To find which of 9 crystals of space group Cm that contain cobalt reaches a density of states near the Fermi level of 1.5 states/eV per atom, to within 0.1 states/eV per atom, the candidates go through PBEsol calculations in VASP one at a time. The mean atomic masses of all candidates are known from the start:

| candidate | mean atomic mass (u) |
|---|---|
| Al5Co4Au | 56.8 |
| Al4Co2Ni | 40.6 |
| CoNiGeS4 | 45.5 |
| CoNiSiS4 | 39.1 |
| CoNiSnS4 | 52.1 |
| CoNiPbS4 | 64.7 |
| Fe2CoPtB2 | 64.6 |
| Mn2Fe2Co | 56.1 |
| Co2NiRu | 69.4 |

Within crystals of space group Cm that contain cobalt, earlier results link a higher mean atomic mass to a higher density of states near the Fermi level in most cases. That link steers the choice.

1. For CoNiGeS4, the first candidate, the result is 0.5 states/eV per atom.
2. The result is too low. Aiming higher, we pick a candidate with a higher mean atomic mass, namely Co2NiRu with 69.4 u, and obtain 1.5 states/eV per atom.

This is the crystal the search was looking for, found after two runs.